# Screening of films that contain zinc by electron affinity

Calculations with WC in SIESTA were made, one candidate at a time, to find which of 11 films that contain zinc had an electron affinity of 4.07 eV within 0.07 eV. The crystal structures had been relaxed with PBE beforehand.

Each candidate's band gap, known from previous calculations, is shown in the table below.

| candidate | crystal structure | film | band gap (eV) |
|---|---|---|---|
| ZnSnO3(0001) | R-3 | 19.1 Å | 1.534 |
| ZnCdTe2(11-20) | P3m1 | 9.0 Å | 1.850 |
| Mg2ZnCdO4(010) | Cm | 8.4 Å | 1.634 |
| CdZnS2(11-20) | R3m | 8.0 Å | 2.136 |
| Ba2ZnMoO6(110) | Fm-3m | 5.8 Å | 2.144 |
| Mg2ZnO3(001) | Immm | 9.1 Å | 1.460 |
| ZnBi(010) | Pbca | 8.1 Å | 0.257 |
| MgZnO2(11-20) | P3m1 | 8.2 Å | 2.144 |
| MgZnCdTe3(11-20) | P3m1 | 6.8 Å | 1.968 |
| ZnAlInO4(11-20) | R3m | 4.9 Å | 1.246 |
| Mg3ZnO4(11-20) | P3m1 | 4.9 Å | 2.362 |

The candidates were ordered using earlier results for films that contain zinc: in those, a larger band gap mostly meant a smaller electron affinity.

Mg2ZnCdO4(010) came first and gave an electron affinity of 3.82 eV. Too low, so the search moved to a smaller band gap, choosing Mg2ZnO3(001) at 1.460 eV. It gave 2.75 eV. With Mg2ZnO3(001), the result moved away from the target despite its band gap. The rule of thumb did not hold here, and the search went on. Being too low, the result pointed to a smaller band gap. ZnBi(010) (0.257 eV) was calculated next and gave 4.04 eV. Its result matched 4.07 eV within the tolerance, which made it the crystal looked for.